This search looks for the biaxial strain in the (0001) plane at which SiPbP2 (P3m1) has a mean nearest-neighbour distance of 2.3492 Å, within 0.0010 Å. Each run uses PBE+D3 in CP2K. Runs are available only at -1.6, -0.8, 0, +0.8 and +1.6 %.

The search starts at 0 %. The result is 2.3606 Å.

The last result was too high. The next setting was chosen on the side indicated by a known effect. That effect is that stretching a crystal usually moves its atoms apart. With -1.6 %, the value is 2.3485 Å.

This value lies close enough to the target of 2.3492 Å. The search is complete.

Between the runs, interpolation gives about -1.507 % for exactly 2.3492 Å.